Which thickness of a film with (001) faces gives Sr2NF (Fd-3m) the wanted band gap

Search over the thickness of a film with (001) faces for Sr2NF (Fd-3m), target band gap 1.153 eV, tolerance 0.020 eV. Method r2SCAN, program unnamed. Runs can be set up at 5.3, 7.9, 10.6 and 13.2 Å. Intermediate settings are not possible.

First run at 13.2 Å: 1.199 eV. The starting setting was the end of the available range, and its value was too high. The search can move in one direction only. Next: 7.9 Å, giving 1.084 eV. Target bracketed by 7.9 Å and 13.2 Å. Run at 10.6 Å gives 1.145 eV. The target was 1.153 eV, and this result is within tolerance. Done.

All runs described above are listed below in the order they were made.

\begin{tabular}{lr}
\hline
thickness (Å) & band gap (eV) \\
\hline
13.2 & 1.199 \\
7.9 & 1.084 \\
10.6 & 1.145 \\
\hline
\end{tabular}